### Control of minimum direct gap in AlGa4AsP4 (Imm2) by biaxial strain in the (001) plane

This study identifies, by calculation, the biaxial strain in the (001) plane required for the minimum direct gap of AlGa4AsP4 (Imm2) to equal 1.81 eV within 0.02 eV. All runs use r2SCAN as implemented in VASP 6.6.1. Structural relaxation was carried out beforehand at the PBEsol level. No settings other than -1.6, -0.8, 0, +0.8 and +1.6 % were included in the calculations.

A first run is performed at +1.6 % and gives 1.51 eV.

The starting setting lay at the end of the available range and produced a value that was too low. Only settings on one side are thus admissible, and 0 %, tested next, gives 1.76 eV.

The direction of the last step was correct but its size too small. Continuing to -0.8 % gives 1.81 eV.

The result agrees with 1.81 eV to within the tolerance, so the search ends here, after three runs in total.